**Target minimum direct gap of Cd5TeSe2S2 (I-4m2) and the strain along [001] under uniaxial stress that yields it**

We search for the strain along [001] under uniaxial stress at which the minimum direct gap of Cd5TeSe2S2 (I-4m2) reaches 0.480 eV within 0.008 eV, using PBEsol calculations in the unnamed plane-wave code. The available settings are limited to -4.5, -3, -1.5 and 0 %.

A first run at 0 % gives a value of 0.419 eV. The result at the extreme setting lies below the target, which leaves settings on a single side. Of these, −1.5 % is the next to run, and it returns 0.464 eV. We extend the step to −3 %, since the last change is in the right direction but insufficient. The result is 0.505 eV. No setting meets the tolerance. The target of 0.480 eV lies between the results for −3 % and −1.5 %, which are neighbouring settings, but neither result falls within the tolerance. The closer of the two is −1.5 %, with 0.464 eV. A linear interpolation between the two results reaches the target at about −2.1 %.